## Selecting from crystals that contain tantalum by formation energy

Using UPET with PET-OMat-S, we go through 14 crystals that contain tantalum, one at a time, to find a formation energy of −0.665 eV/atom within 0.040 eV/atom.

From earlier calculations we already know the volume per atom of each candidate:

| candidate | structure | volume per atom (Å³) |
|---|---|---|
| TiTaCu | P4/nmm | 15.73 |
| TaNbNi6 | P4/mmm | 12.45 |
| Ta2VN3 | P-6 | 10.84 |
| Ta5Nb2WC6 | Pm | 12.36 |
| Ti3TaSi6Ge2 | C2 | 14.76 |
| Ti2TaCo8W | P3m1 | 12.24 |
| Ta2Nb3MoC6 | P3m1 | 11.20 |
| TaWMo3 | Cm | 16.29 |
| TiTa2Nb3C6 | Pm | 11.17 |
| TaNb2VN4 | Pmm2 | 10.49 |
| TaWN2 | P-3m1 | 10.55 |
| TiTa2Ru3 | P4/mmm | 15.50 |
| Ti3Ta3Al2C4 | P-3m1 | 13.15 |
| Hf2TaSi9C12 | P31m | 11.74 |

Earlier results give us a hint for crystals that contain tantalum. Those whose volume per atom is larger mostly have a formation energy that is higher, so we pick candidates with that in mind.

For Ta2Nb3MoC6, the first candidate, we obtain −0.456 eV/atom. With the result above the target, the next choice is TaWN2, which has a smaller volume per atom of 10.55 Å³. Its result is −0.647 eV/atom. That meets the target of −0.665 eV/atom, and this crystal is the one we were after.